At which pressure does the lattice parameter c of FeSbO2F2 (C2/c) come to 5.438 Å, within 0.010 Å? We answer this with PBEsol calculations in Quantum ESPRESSO. We can run the calculation at 0, 2, 4, 6 and 8 GPa, and at no other setting.

First run: at 6 GPa, the value is 5.321 Å.

The value so far is too low. We know that pressure usually shortens the lattice parameters. The next setting is therefore 2 GPa. It gives 5.435 Å. This is close enough. The search is complete after two runs.